At which biaxial strain in the (0001) plane does the volume per atom of Mg5Hg3SeS7 (P3m1) reach 24.529 Å³, within 0.050 Å³? Calculations with PBEsol in VASP answer this. Runs can be made at -2, -1, 0, +1 and +2 % only.

The first run is made at 0 %. The result is 24.047 Å³. The last result was too low. In general, stretching a crystal usually gives it more volume. This led to +1 % as the next setting, with a result of 24.284 Å³. The last two runs define a straight line. It meets the target at about +2.0 %. The next run is at +2 %, the nearest setting. The result is 24.513 Å³. This is within the tolerance, and the search ended.